Using Quantum ESPRESSO with PBEsol, we search for the pressure at which the change in volume per atom of Nb2Mo2CN3 (P3m1) equals -1.040 %, allowing 0.080 %. Runs can be performed at 1.5, 3, 4.5 and 6 GPa, but not at any intermediate setting.

Our first run is at 3 GPa and gives -0.861 %. Too high so far. To see which way to move, we add a run at 6 GPa, giving -1.688 %.

We narrow the range between 3 GPa and 6 GPa with a run at 4.5 GPa, which gives -1.280 %. The target of -1.040 % lies between the results for 3 GPa and 4.5 GPa, which are neighbouring settings, but neither is within the tolerance. The closest is 3 GPa, with -0.861 %. A straight line between the two results reaches the target at about 3.6 GPa.